A chosen volume per atom for Y2AlGaNi8 (Cmmm), reached by varying the biaxial strain in the (010) plane

At which biaxial strain in the (010) plane does the volume per atom of Y2AlGaNi8 (Cmmm) reach 14.242 Å³, within 0.010 Å³? Calculations with PET-OMat-S in UPET 0.3.1 should answer this. Keep in mind that runs are restricted to -0.5, 0, +0.5 and +1 %.

Run one is at 0 % and yields 14.072 Å³. The value so far is too low. Since stretching a crystal usually gives it more volume, the next setting to try is +0.5 %. It gives 14.160 Å³. Drawing a straight line through the last two results gives roughly +0.97 %. The nearest setting we can use is +1 %, and it gives 14.247 Å³. Close enough to the target of 14.242 Å³. The search ends after three runs.

The table below lists every run so far, earliest first.

\begin{tabular}{lr}
\hline
strain (\%) & volume per atom (Å³) \\
\hline
0 & 14.072 \\
0.5 & 14.160 \\
1 & 14.247 \\
\hline
\end{tabular}